Objective: a surface energy of 0.494 J/m² ± 0.100 J/m² among 14 films with (11-20) faces. Method: r2SCAN in the unnamed plane-wave code, one candidate per run.

Earlier calculations give the following values of mean nearest-neighbour distance for the candidates.

```json
[
  {"candidate": "MgZn2P2(11-20)", "crystal structure": "P-3m1", "film": "5.9 Å", "mean nearest-neighbour distance (Å)": 2.4340},
  {"candidate": "ScNbC2(11-20)", "crystal structure": "R-3m", "film": "4.8 Å", "mean nearest-neighbour distance (Å)": 2.1726},
  {"candidate": "Zn4CdTeSe4(11-20)", "crystal structure": "R3m", "film": "8.2 Å", "mean nearest-neighbour distance (Å)": 2.4526},
  {"candidate": "NaBiS2(11-20)", "crystal structure": "R-3m", "film": "6.1 Å", "mean nearest-neighbour distance (Å)": 2.7723},
  {"candidate": "BaAgBi(11-20)", "crystal structure": "P6_3/mmc", "film": "9.8 Å", "mean nearest-neighbour distance (Å)": 3.0192},
  {"candidate": "GaInSb2(11-20)", "crystal structure": "R3m", "film": "11.4 Å", "mean nearest-neighbour distance (Å)": 2.6922},
  {"candidate": "NbMoN2(11-20)", "crystal structure": "P3m1", "film": "7.3 Å", "mean nearest-neighbour distance (Å)": 2.0939},
  {"candidate": "Ti2SeS(11-20)", "crystal structure": "P-6m2", "film": "11.5 Å", "mean nearest-neighbour distance (Å)": 2.4390},
  {"candidate": "AlGa2AsP2(11-20)", "crystal structure": "P3m1", "film": "7.9 Å", "mean nearest-neighbour distance (Å)": 2.3477},
  {"candidate": "TiTaC(11-20)", "crystal structure": "P3m1", "film": "6.1 Å", "mean nearest-neighbour distance (Å)": 2.0682},
  {"candidate": "LiTaO3(11-20)", "crystal structure": "R3c", "film": "10.4 Å", "mean nearest-neighbour distance (Å)": 1.8886},
  {"candidate": "AlGa4As5(11-20)", "crystal structure": "R3m", "film": "6.0 Å", "mean nearest-neighbour distance (Å)": 2.4380},
  {"candidate": "NaSnP(11-20)", "crystal structure": "P6_3mc", "film": "7.9 Å", "mean nearest-neighbour distance (Å)": 2.6433},
  {"candidate": "MgZnSe2(11-20)", "crystal structure": "R3m", "film": "8.3 Å", "mean nearest-neighbour distance (Å)": 2.4369}
]
```

For films with (11-20) faces, earlier results link a larger mean nearest-neighbour distance to a mostly lower surface energy. The next candidate is chosen on that basis. First candidate: Ti2SeS(11-20). Calculated surface energy: 1.076 J/m². Above target. The next candidate, NaSnP(11-20), has a larger mean nearest-neighbour distance of 2.6433 Å and returns 0.620 J/m². A straight line through the two latest points meets the target near a mean nearest-neighbour distance of 2.6998 Å, so GaInSb2(11-20) (2.6922 Å) is chosen. Result: 0.463 J/m². The value agrees with 0.494 J/m² within tolerance, which identifies this crystal as the one being searched for.